Search of crystals of three elements for a set value of maximum zone-centre phonon frequency without LO shift

The aim is to find which of 15 crystals of three elements has a maximum zone-centre phonon frequency without LO shift of 443.9 cm⁻¹, to within 30.0 cm⁻¹. The maximum zone-centre phonon frequency without LO shift is calculated with PBE in the unnamed code, one candidate at a time. For each candidate, the bulk modulus is already known from previous calculations and is tabulated below.

```
candidate  structure  bulk modulus (GPa)
ZnSiN2          P3m1               166.6
Si7SnC8           Pm               198.3
Zr6CN3            R3               191.1
TiTaN2          Imm2               290.9
TiTaSi2         Pmmm               154.1
Li2MgSn       P4/mmm                32.4
ZnCdTe2          R3m                38.2
LiMgP          P-62m                59.3
Fe2NiRu       P4/mmm               148.6
In5AsP4          R3m                56.9
YGaN2          P-4m2               126.0
InCuSe2        I-42d                53.4
GeSnC14        P-42m               290.8
ZnCuS2          P3m1                74.9
SrCaO2          R-3m                93.4
```

The choice is guided by earlier results for crystals of three elements: within that group, those with a higher bulk modulus mostly show a higher maximum zone-centre phonon frequency without LO shift.

The search starts with InCuSe2, which gives 196.9 cm⁻¹.

The result is below the target, which points to a crystal with a higher bulk modulus. YGaN2, whose bulk modulus is 126.0 GPa, gives 584.0 cm⁻¹.

The last two results, taken on a straight line, point to a bulk modulus of about 99.7 GPa. Of those still untried, SrCaO2 (93.4 GPa) lies closest, and it gives 435.6 cm⁻¹.

This is the crystal sought, as its value is close enough to 443.9 cm⁻¹.